### Volume per atom of Mg2TaMoO6 (R3) as a function of biaxial strain in the (0001) plane

PBEsol calculations with VASP 6.6.1 locate the biaxial strain in the (0001) plane giving Mg2TaMoO6 (R3) a volume per atom of 11.12 Å³ (tolerance 0.01 Å³). Calculations are available only at 0, +0.5, +1 and +1.5 %.

Starting at 0 % gives 10.96 Å³.

The value is too low. Since stretching a crystal usually gives it more volume, the next setting is +1 %, which gives 11.07 Å³.

The linear estimate is about +1.45 %. Its nearest available setting, +1.5 %, returns 11.12 Å³.

This is within tolerance, and the search ends.